# Tuning the volume per atom of Hf3NbO8 (Pm-3m) by varying the biaxial strain in the (001) plane

We look for the biaxial strain in the (001) plane that brings the volume per atom of Hf3NbO8 (Pm-3m) to 10.0 Å³, with a tolerance of 0.1 Å³, using r2SCAN calculations in VASP 6.6.1. The runs are restricted to -3, -1.5, 0, +1.5 and +3 %, and no other settings can be used.

At 0 %, the first calculation gives 10.5 Å³.
The value so far is too high. Since stretching a crystal usually gives it more volume, the next setting should be -3 %, which gives 10.1 Å³.
The target of 10.0 Å³ is met within the tolerance, and the search ends here.